**Setting biaxial strain in the (001) plane to reach a given mean nearest-neighbour distance in ZnO (P4_2/mnm)**

Target: mean nearest-neighbour distance of ZnO (P4_2/mnm) at 1.966 Å ± 0.001 Å. Variable: biaxial strain in the (001) plane. Method vdW-DF-cx, program SIESTA. Runs are available only at 0, +1, +2 and +3 %.

Start at 0 %. Result: 1.951 Å. Value so far is too low. Since stretching a crystal usually moves its atoms apart, the next setting is +1 %, which gives 1.954 Å. Right direction, not far enough. Next at +2 %: 1.960 Å. Estimate by straight line: +3.0 %. Next run at +3 %: 1.966 Å. The result is close enough to 1.966 Å. Search ends.